The Young's modulus of SrSe (rock salt) is to reach 85.65 GPa, within 0.70 GPa, by a suitable choice of share of Sr replaced by Ca. Calculations with PBEsol in Quantum ESPRESSO find it. Runs are possible only at 0, 25, 75 and 100 %.

A first run at 0 % yields 72.34 GPa. Result of the first run: too low, at the end of the range. Hence the search continues on the one remaining side, with 25 %, which gives 74.81 GPa.

The last step went the right way but not far enough, so the next run is at 75 %, further on. It gives 81.21 GPa. Not far enough yet. The next run, further along at 100 %, gives 85.54 GPa. This is within the tolerance, and the search stops here, after four runs.